Calculations with PBEsol in VASP 6.6.1 show at which biaxial strain in the (001) plane the in-plane stress of NbPt2Mo (Pm) comes to 8.29 GPa, within 0.80 GPa. We can compute results at -2, -1, +1 and +2 %, and at no other setting.

At +1 %, the first run yields 4.13 GPa. The value so far is too low. It is known that more stretching needs more tensile stress. The next run therefore used +2 % and gave 7.82 GPa. This is within the tolerance, and the search ends.